Using PBE in VASP, we searched for the biaxial strain in the (001) plane at which GaInSbP (Pmm2) has a density of 5.066 g/cm³, within 0.007 g/cm³. Only -2.4, -1.6, -0.8 and 0 % are available as settings for the runs.

At -0.8 %, the result is 5.024 g/cm³. It is known that stretching a crystal usually lowers its density. The result so far was too low, so the next setting was -2.4 %. This gave 5.117 g/cm³.

From a straight line through the last two results, the target lies at about -1.52 %. At -1.6 %, the closest setting, the value is 5.070 g/cm³. The search ends at -1.6 %, which gives 5.070 g/cm³. This took three runs.